### Identifying, among crystals of space group I-4m2, a crystal with the required mean nearest-neighbour distance

There are 10 crystals of space group I-4m2 to choose from, and the aim is a mean nearest-neighbour distance of 2.7870 Å, within 0.0100 Å. Each candidate's mean nearest-neighbour distance is computed separately at the PBEsol level in GPAW.

The following table lists the known mean atomic mass of all candidates.

| candidate | mean atomic mass (u) |
|---|---|
| AlCuAg2 | 76.6 |
| SiGeO4 | 27.5 |
| AlIn2Sb3 | 103.7 |
| CsRbSnI4Br2 | 111.6 |
| RbZrFeAs2 | 76.5 |
| Ga2GeTe4 | 103.2 |
| Cd3SeS2 | 80.1 |
| Mg3TeSe2 | 59.7 |
| Cd2PbSe3 | 111.5 |
| TiGa2Ag | 73.8 |

In earlier results for crystals of space group I-4m2, the mean atomic masses and mean nearest-neighbour distances have mostly risen together, a higher mean atomic mass usually meaning a larger mean nearest-neighbour distance. The selection follows this pattern.

Starting with AlCuAg2, one obtains a mean nearest-neighbour distance of 2.7269 Å.

The value lies below the target, and Cd3SeS2, whose mean atomic mass of 80.1 u is higher, is tried next. The result is 2.5418 Å.

With Cd3SeS2, the value has moved in the wrong direction, so factors other than the mean atomic mass must play a part. The search goes on. Being too low, the result points towards a higher mean atomic mass. The choice falls on Ga2GeTe4 (103.2 u), which gives 2.7920 Å.

The result agrees with the target of 2.7870 Å to within the tolerance, so this crystal is the one required.